The 9 crystals that contain cadmium are searched for a band gap of 5.7 eV, within 0.1 eV, by calculating one candidate at a time with PBE0 in Quantum ESPRESSO. Structures had been relaxed with r2SCAN before these calculations.

Each candidate's mean atomic mass is known beforehand and listed below.

```
candidate                   mean atomic mass (u)
KCdCO3F (P-6m2)                             32.9
CsCdBr3 (cubic perovskite)                  97.0
MgCdB4H16 (Cmm2)                             8.9
RbCdBr3 (P6_3mc)                            87.5
RbCdBr3 (cubic perovskite)                  87.5
KCdCClO3 (P-6m2)                            35.3
RbCdBr3 (P6_3/mmc)                          87.5
CdB2H8 (P4_2nm)                             12.9
CsRbCd2Br6 (Fm-3m)                          92.3
```

The choice is guided by earlier results for crystals that contain cadmium: where the mean atomic mass is higher, the band gap is mostly smaller.

Starting with CsCdBr3 gives 2.3 eV.

The result is too low, so CdB2H8 follows, with a lower mean atomic mass of 12.9 u. It yields 5.7 eV.

With the result inside the tolerance of the target, this crystal is the one sought. The search took two runs.